From 8 crystals of three elements, find one with a band gap of 2.06 eV, to within 0.04 eV. Candidates are calculated singly with HSE06@PBE in GPAW. The crystal structures were relaxed beforehand with another method, r2SCAN. For all candidates, the mean atomic mass is given below:

```
candidate                   mean atomic mass (u)
AlGa3P4 (P3m1)                                45
CsGeCl3 (cubic perovskite)                    62
Al2PN (Cm)                                    25
RbAuI3 (C2/m)                                133
Al4SbAs3 (Cm)                                 57
GaAl3As4 (Cm)                                 56
Cd6TeS5 (Cm)                                  80
AlGa4As5 (Imm2)                               68
```

To choose the next candidate, use the trend seen earlier for crystals of three elements: those with a higher mean atomic mass mostly have a smaller band gap.

1. Starting with RbAuI3, the result is 1.19 eV.
2. Too low. Next is Cd6TeS5, chosen for its lower mean atomic mass of 80 u, and it gives 1.20 eV.
3. That is too low, so a crystal with a lower mean atomic mass comes next: AlGa3P4, with a mean atomic mass of 45 u. It gives 2.17 eV.
4. By a linear estimate from the last two results, the target lies at a mean atomic mass near 49 u. Closest among the rest is GaAl3As4, at 56 u, which gives 1.76 eV.

Based on the results so far and the search rule, the mean atomic mass of the wanted crystal should lie between 45 u and 56 u. None of the untried candidates has a value there, so the search stops without a result. The closest value, 2.17 eV, belongs to AlGa3P4.